For Ba2GeO4 (I4/mmm), we look for the strain along [001] under uniaxial stress that gives a maximum zone-centre phonon frequency without LO shift of 522.22 cm⁻¹ within 2.00 cm⁻¹. The maximum zone-centre phonon frequency without LO shift is calculated with MACE-MPA-0, using MACE 0.3.16. The available settings are -1, 0, +1 and +2 %. Values between them cannot be run.

We start at 0 %. The result is 510.47 cm⁻¹. This is too low. One run does not show which direction to go, so a second run is made at +2 %. It gives 485.26 cm⁻¹. The linear estimate from the last two runs is about -0.9 %. At -1 %, the nearest available setting, the result is 523.36 cm⁻¹. This lies within the tolerance around the target, and the search is complete after three runs.

All runs from this section are collected in the following table, in the order they were carried out.

```
strain (%),"max. phonon at Γ, no LO shift (cm⁻¹)"
0,510.47
2,485.26
-1,523.36
```